### Identifying a crystal with a prescribed volume per atom among crystals of three elements

Calculations with PBEsol+U in Quantum ESPRESSO 7.5 are used to find, among 12 crystals of three elements, a crystal with a volume per atom of 17.0 Å³, within 0.6 Å³. The candidates are treated one at a time.

For all candidates, the mean atomic mass is known in advance and is given below.

| candidate | structure | mean atomic mass (u) |
|---|---|---|
| TiSiO4 | Cmmm | 23.32 |
| Ti3AlN | Pm-3m | 36.92 |
| ZrTiO4 | Cmmm | 33.85 |
| ScAuO2 | R-3m | 68.48 |
| InCuSe2 | I-42d | 84.08 |
| ZnHg3Te4 | Amm2 | 147.19 |
| SnSiO4 | Cmmm | 35.13 |
| TiGeO4 | Cmmm | 30.75 |
| CuScO2 | R-3m | 35.12 |
| ZnHgSe2 | P-4m2 | 105.98 |
| KFeF3 | cubic perovskite | 30.39 |
| FeRuSe4 | P2/m | 78.80 |

The choice of candidates draws on earlier results for crystals of three elements, which indicate that a higher mean atomic mass mostly goes together with a larger volume per atom.

The first candidate is ScAuO2, with a volume per atom of 13.5 Å³. To raise the result, a candidate with a higher mean atomic mass is selected, namely InCuSe2 (84.08 u). It yields 24.3 Å³. The straight line defined by the last two results reaches the target at a mean atomic mass of approximately 73.54 u. The next calculation is therefore made for FeRuSe4, whose mean atomic mass of 78.80 u is closest, and gives 17.3 Å³. With this result, the crystal sought has been found, the target of 17.0 Å³ having been met after three runs.